### Tuning the biaxial strain in the (100) plane to reach a chosen density for In4As3P (Cmm2)

Task: find the biaxial strain in the (100) plane that gave In4As3P (Cmm2) a density of 5.064 g/cm³, to within 0.010 g/cm³. The calculations were done with PBE in VASP. Only 0, +1.2, +2.4 and +3.6 % were open to calculation, so the answer had to be chosen from among these values.

We began at 0 % and obtained 5.149 g/cm³. The result so far was too high. Since stretching a crystal usually lowers its density, the next run used +1.2 %, which gave 5.070 g/cm³. The result was close enough to 5.064 g/cm³, within the tolerance, and the search stopped here.